The question addressed is at which pressure the change in volume per atom of TiNbAlRu (F-43m) comes to −1.475 %, within 0.200 %. It is answered with MACE-MPA-0 calculations in MACE. Runs are restricted to 2.5, 5, 7.5 and 10 GPa.

The initial calculation is performed at 7.5 GPa and yields −4.051 %.

A second run at 2.5 GPa is needed, because the first value is too low and one run gives no direction. It yields −1.469 %.

The result is close enough to −1.475 %, so the search is ended. In total, two runs were made.